Which of 8 crystals of space group Amm2 reaches a maximum zone-centre phonon frequency without LO shift of 96.9 cm⁻¹, within 20.0 cm⁻¹? PBEsol calculations in CP2K 2026.2 test one candidate at a time. From earlier calculations, the candidates have the following volumes per atom:

| candidate | volume per atom (Å³) |
|---|---|
| ZrGeO3 | 14.172 |
| HfGeO4 | 23.537 |
| GaIn3P4 | 24.340 |
| BaCdPb2 | 37.339 |
| BaCdSi2 | 25.816 |
| K4Ag2BiAs | 32.406 |
| Al2GaInSbAs3 | 26.245 |
| SrZrO3 | 14.347 |

For crystals of space group Amm2, earlier results suggest that the maximum zone-centre phonon frequency without LO shift is mostly lower where the volume per atom is larger, so the choice follows the volume per atom.

The search starts with GaIn3P4, which gives 340.7 cm⁻¹. The result is too high. Next comes K4Ag2BiAs, whose volume per atom is larger (32.406 Å³). It gives 210.4 cm⁻¹. This is too high. The next candidate should have a larger volume per atom. BaCdPb2, at 37.339 Å³, gives 109.1 cm⁻¹. The result meets the target of 96.9 cm⁻¹, which ends the search with this crystal.